# Shear modulus among crystals of three elements

In this part we want to find which of 11 crystals of three elements has a shear modulus of 204.2 GPa, within 7.0 GPa. The shear modulus is calculated for one candidate at a time with PET-OMAD-S in UPET.

We start from the volumes per atom of the candidates, which were calculated before:

| candidate | volume per atom (Å³) |
|---|---|
| Ba3SrS4 (Pm-3m) | 30.724 |
| Li3NbS4 (P-43m) | 27.320 |
| FeW2B2 (Immm) | 10.124 |
| Zr2NbB6 (R-3m) | 9.701 |
| ZrTi2N3 (P2/m) | 10.184 |
| Al4AsP3 (Pm) | 21.660 |
| Y2ZnHg (Heusler) | 23.347 |
| CdSnP2 (R3m) | 25.250 |
| AlIn2P3 (Imm2) | 23.586 |
| GaIn3Te4 (Pmmm) | 27.956 |
| AlGaS3 (R3c) | 17.523 |

Among crystals of three elements, earlier results show that a lower shear modulus is mostly found where the volume per atom is larger. This guided our choice.

For Y2ZnHg, our first candidate, we get a shear modulus of 28.8 GPa.

This is lower than we want, so we went to Zr2NbB6, whose volume per atom of 9.701 Å³ is smaller. We get 199.5 GPa.

That is close enough, so this is the one.